**Search over biaxial strain in the (001) plane for a target density of states near the Fermi level of NbAlRu6 (P4/mmm)**

The biaxial strain in the (001) plane giving a density of states near the Fermi level of 1.273 states/eV per atom ± 0.008 states/eV per atom for NbAlRu6 (P4/mmm) is sought. Runs are made with LAK in VASP 6.6.1. Prior to these calculations, all structures had been relaxed with r2SCAN. Calculations can be carried out at 0, +1.2, +2.4 and +3.6 % and at no other settings.

A first run at 0 % gives 1.221 states/eV per atom.

The first run was made at an end of the available range and gave a value that was too low, so only settings on one side remain. +1.2 % was run next and gave 1.259 states/eV per atom.

The value moved toward the target without reaching it. At +2.4 %, further along, 1.299 states/eV per atom is obtained.

The results for the neighbouring settings +1.2 % and +2.4 % enclose the target of 1.273 states/eV per atom, but neither lies within the tolerance, so no suitable setting was found. The nearer of the two is +1.2 %, which gave 1.259 states/eV per atom. Interpolating linearly, the target is reached at about +1.6 %.